### Shear strain between [001] and [110] as a means to set the band gap of SrSe (rock salt)

G0W0@PBE calculations with VASP 6.6.1 locate the shear strain between [001] and [110] giving SrSe (rock salt) a band gap of 3.29 eV (tolerance 0.01 eV). All crystal structures had been relaxed with LDA prior to these calculations. Calculations are available only at 0, +1.2, +2.4 and +3.6 %.

The first run, at +2.4 %, gives 3.32 eV.

The result lies above the target. To find the direction, we calculate at +1.2 % and obtain 3.35 eV.

A linear estimate from the last two runs points to about +3.6 %. We run the nearest setting, +3.6 %, and obtain 3.29 eV.

With this result within tolerance, the search for 3.29 eV ends.